# Matching a target shear modulus within a set of crystals that contain tin

The question here is which of 8 crystals that contain tin has a shear modulus of 56 GPa, within 2 GPa, where the shear modulus is calculated with MACE-MPA-0 in MACE one candidate at a time. The table below collects the volume per atom for every candidate, taken from earlier calculations.

| candidate | volume per atom (Å³) |
|---|---|
| Ge4SnC (P2_1) | 20.31 |
| In2Au2SnSb (P-4m2) | 25.83 |
| Fe2SnPb (P-6m2) | 18.90 |
| Ni3AuSn4 (C2/m) | 19.05 |
| Au2SnBi (P-6m2) | 25.19 |
| BaSnTe2 (R-3m) | 38.42 |
| SiGe2SnO8 (Cmmm) | 9.94 |
| CaCdPtSn (Amm2) | 22.81 |

The choice is guided by a pattern seen in earlier results for crystals that contain tin: a larger volume per atom mostly comes with a lower shear modulus.

1. A first calculation for SiGe2SnO8 gives a shear modulus of 129 GPa.
2. That is too high, so a crystal with a larger volume per atom is next: In2Au2SnSb, whose volume per atom is 25.83 Å³. It gives 9 GPa.
3. A straight line through the last two results puts the target at a volume per atom of about 19.61 Å³. Of the remaining candidates, Ni3AuSn4 comes nearest with 19.05 Å³, and it gives 37 GPa.
4. Below target. The next choice is Fe2SnPb, with a smaller volume per atom of 18.90 Å³. Its result is 46 GPa.

The search ends here without a match. Going by the results so far and the rule that guided the search, the crystal we are after should have a volume per atom between 9.94 Å³ and 18.90 Å³, but none of the candidates we have not yet tried falls in that range. The closest result came from Fe2SnPb, at 46 GPa.